## InS (R-3m): choosing the share of S replaced by Se to reach a target band gap

We want to find the share of S replaced by Se at which InS (R-3m) has a band gap of 0.32 eV, give or take 0.02 eV. The runs use rev-vdW-DF2 in VASP. For this question the available settings are 0, 12.5, 62.5 and 87.5 %. Intermediate values cannot be run.

A first run at 87.5 % yields 0.20 eV. Since the first run, at the very edge of the range, fell short of the target, the search could only move one way. The run at 12.5 % followed and returned 0.54 eV.

Following a straight line through the last two runs leads to roughly 61 %. The closest available setting, 62.5 %, yields 0.31 eV. This meets the target of 0.32 eV within the tolerance, so no further runs are needed.